Which of 11 crystals of space group P4/nmm that contain antimony has a density of 3.3 g/cm³, within 0.2 g/cm³? The density is calculated with r2SCAN in VASP, one candidate at a time.

For every candidate, the mean atomic mass is known in advance, as listed here.

```
candidate  mean atomic mass (u)
LaPd2Sb2                    119
NaPbSb                      117
YPd2Sb2                     109
LiAuSb                      109
Fe2Sb                        78
SrCu2Sb2                     92
NaMgSb                       56
CsMgSb                       93
LiZnSb                       65
LaAgSb2                     123
LiFeSb                       62
```

The choice of candidates follows a trend seen in earlier results for crystals of space group P4/nmm that contain antimony, where a higher mean atomic mass mostly goes with a higher density.

1. The first candidate is NaPbSb, with a calculated density of 5.7 g/cm³.
2. With the result too high, the search turns to a lower mean atomic mass. Fe2Sb, with 78 u, gives 7.9 g/cm³.
3. The result of Fe2Sb did not follow the working rule and moved away from the target. Other factors besides the mean atomic mass are involved, and further candidates are calculated. Since the value exceeds the target, a crystal with a lower mean atomic mass is chosen next. This is NaMgSb, at 56 u, which gives 3.4 g/cm³.

The result agrees with the target of 3.3 g/cm³ within the tolerance. The search ends with this crystal.